Locating the biaxial strain in the (010) plane at which Ni4Si3Ge (Pm) attains a prescribed density

The question here is at which biaxial strain in the (010) plane the density of Ni4Si3Ge (Pm) reaches 6.543 g/cm³, within 0.004 g/cm³, and calculations with MACE-MPA-0 in MACE are used to answer it. At our disposal are runs at the settings -3.6, -2.4, -1.2 and 0 % and at no others, and it is within this set that the answer has to be found.

The first run, at 0 %, gives 6.519 g/cm³.

It is known that stretching a crystal usually lowers its density. With the current value too low, this fixes the side on which the search must continue, and the run with −2.4 % returned 6.568 g/cm³.

On a linear estimate based on the last two runs the target lies at roughly −1.2 %. Of the settings available, −1.2 % comes closest, and there the result is 6.542 g/cm³.

This meets the target 6.543 g/cm³ within the tolerance, which concludes the search after three runs.